For Ta (bcc), the strain along [110] under uniaxial stress is sought at which its Fermi velocity comes to 5.73 ×10⁵ m/s, within 0.01 ×10⁵ m/s, by means of PBE calculations performed with VASP 6.6.1. Calculations are available only at 0, +0.8, +1.6 and +2.4 %, so the answer can be given only in terms of these settings.

A first calculation at 0 % gives a value of 5.88 ×10⁵ m/s. With the first run at one end of the range producing a value that was too high, only settings lying on one side were left to examine. Of these, +1.6 % came next, and the result was 5.79 ×10⁵ m/s.

A linear estimate based on the last two runs puts the target near +2.67 %. Since the closest setting available is +2.4 %, the run is made there, with a result of 5.73 ×10⁵ m/s. No further calculation is required, as this result already lies within the tolerance.

The runs described above are collected in the table below, in the order in which they were carried out.

| strain (%) | mean Fermi velocity (×10⁵ m/s) |
|---|---|
| 0 | 5.88 |
| 1.6 | 5.79 |
| 2.4 | 5.73 |